We search 12 crystals that contain gallium for a minimum direct gap of 3.1 eV within 0.1 eV, running GLLB-SC in GPAW 26.7.0 on one candidate after another. We relax all structures with r2SCAN before these calculations. The following table gives the mean atomic mass of every candidate.

| candidate | structure | mean atomic mass (u) |
|---|---|---|
| LiGaTe2 | I-42d | 83 |
| GaP | wurtzite | 50 |
| GaN | wurtzite | 42 |
| AlGa2P3 | P3m1 | 43 |
| GaTlS2 | I4/mcm | 85 |
| GaIn3P4 | Cm | 67 |
| Ga2O3 | Pbcn | 37 |
| Al2GaN3 | I4/mmm | 28 |
| GaAs | wurtzite | 72 |
| Al2GaInN4 | Cm | 37 |
| AlGa2N3 | Imm2 | 35 |
| Ga3AlAs4 | P-43m | 67 |

For crystals that contain gallium, earlier results link a higher mean atomic mass to a smaller minimum direct gap in most cases, and the search follows this trend.

Starting with LiGaTe2, we obtain 2.9 eV. Too low. The next choice is GaAs, with a lower mean atomic mass of 72 u, and it returns 1.0 eV. The result for GaAs moves away from the target, against the rule of thumb, so mean atomic mass is not the only factor. The search continues. To raise the value, we pick a crystal with a lower mean atomic mass, GaN at 42 u. It gives 3.2 eV. That result matches the target within the tolerance, and this crystal is the one the search looks for.